Which biaxial strain in the (001) plane gives TaNbO5 (Pm) a band gap of 1.50 eV within 0.02 eV? Calculations with PBEsol in Quantum ESPRESSO answer this. Calculations are available only at 0, +1, +2 and +3 %.

The first run, at 0 %, gives 1.75 eV. Since the first run, at the extreme setting, came out too high, the search can only move in one direction. +1 % comes next and gives 1.56 eV.

The direction is right, so the search continues further, to +3 %, and obtains 1.42 eV. A straight line through the last two runs reaches the target at about +1.9 %. The nearest available setting is +2 %, which gives 1.49 eV. The tolerance is met, and the search concludes.